Runs with rev-vdW-DF2 in VASP are used to pin down the biaxial strain in the (0001) plane at which the minimum direct gap of WMoTe2SeS (P3m1) equals 0.823 eV, to within 0.009 eV. Runs can only be done at 0, +0.5, +1 and +1.5 %. Nothing in between is available.

A first calculation at +1 % comes out at 0.753 eV. That is too low, and one run does not show which way to go, so a second run is made at 0 %. It gives 0.844 eV. Between 0 % and +1 % the value passes the target, so +0.5 % is tried next. Result: 0.797 eV. Closing this one unmatched. 0 % is the closest result (0.844 eV), but like its neighbour it sits outside the tolerance. Since 0.823 eV lies between the results for 0 % and +0.5 %, a straight-line estimate puts it at about +0.22 %.